Finding the pressure at which ScInN2 (R-3m) reached a chosen minimum direct gap

The task was to find the pressure that brought the minimum direct gap of ScInN2 (R-3m) to 2.75 eV, within 0.02 eV. Each run was a PBEsol calculation done in Quantum ESPRESSO. We could only run calculations at 0, 2, 4 and 8 GPa, so we limited the search to these settings.

We started at 0 GPa and got 2.59 eV. We had started at one end of the range, and the result there was already too low. Because no setting lay further out on that side, the search could only continue in the other direction. The next run used 4 GPa and returned 2.75 eV. That result fell within the tolerance of the target, and we ended the search after two runs.